The task was to find a crystal with a maximum zone-centre phonon frequency without LO shift of 330.07 cm⁻¹, within 20.00 cm⁻¹, among 8 crystals that contain manganese. Calculations used SevenNet-l3i5 in SevenNet 0.13.0, one crystal after another. Earlier calculations gave the mean nearest-neighbour distance of each candidate. The table lists them.

```
candidate              mean nearest-neighbour distance (Å)
Mn2FeSi (Heusler)                                    2.425
MnCoNiPt (Pmmm)                                      2.593
MnGa2O4 (spinel)                                     2.038
KMnI3 (P6_3/mmc)                                     3.129
MnFeNi6 (P4/mmm)                                     2.491
MnCoSe (half-Heusler)                                2.437
TiMnPb2O6 (P4/mmm)                                   2.121
Na2MnZnO4 (P-6m2)                                    2.014
```

Among crystals that contain manganese, a larger mean nearest-neighbour distance had mostly gone with a lower maximum zone-centre phonon frequency without LO shift in earlier results. We used this to choose. We started with MnCoNiPt. It gave 249.04 cm⁻¹. The result was below the target. We chose MnCoSe, whose mean nearest-neighbour distance was smaller at 2.437 Å. It gave 199.67 cm⁻¹. Against the rule of thumb, MnCoSe took us further from the target. Clearly mean nearest-neighbour distance was not the only factor. The search continued. Since that is too low, we pick a crystal with a smaller mean nearest-neighbour distance, namely TiMnPb2O6 at 2.121 Å. It gives 646.91 cm⁻¹. A linear estimate placed the target at a mean nearest-neighbour distance of about 2.345 Å. Among the remaining crystals, Mn2FeSi was closest at 2.425 Å. It came out at 326.51 cm⁻¹. That result lay within the tolerance. This was the crystal looked for, found after four runs.